At which biaxial strain in the (100) plane does the minimum direct gap of Sn2SeS3 (Cm) reach 0.70 eV, within 0.01 eV? Calculations with PBE+D3(BJ) in VASP answer this. We can run at -1.2, 0, +1.2 and +2.4 %. No other settings are possible.

We start at +1.2 %. The result is 0.82 eV. This is too high. One run does not show which way to go. A second run at −1.2 % gives 0.70 eV. The tolerance is met, so the search ends. It took two runs in total.